Which pressure gives the wanted maximum zone-centre phonon frequency without LO shift for NbMoN2 (P-6m2)

The maximum zone-centre phonon frequency without LO shift of NbMoN2 (P-6m2) should come to 607 cm⁻¹, within 2 cm⁻¹. The question is which pressure achieves this. Runs with PBEsol in the unnamed code are used to find out. The search is limited to 0, 2.5, 5, 7.5 and 10 GPa. Runs cannot be made at any other setting.

The first run is at 0 GPa. It gives 583 cm⁻¹. No setting lies past the one used first. That first value was too low. The search can therefore move in one direction only. It moves to 2.5 GPa, which gives 591 cm⁻¹. A straight line through the last two runs reaches the target at about 7.5 GPa. The nearest available setting is 7.5 GPa. It gives 606 cm⁻¹. The result meets the target of 607 cm⁻¹ within the tolerance. The search stops after three runs.

All runs are collected below. The order is the order of calculation.

| pressure (GPa) | max. phonon at Γ, no LO shift (cm⁻¹) |
|---|---|
| 0 | 583 |
| 2.5 | 591 |
| 7.5 | 606 |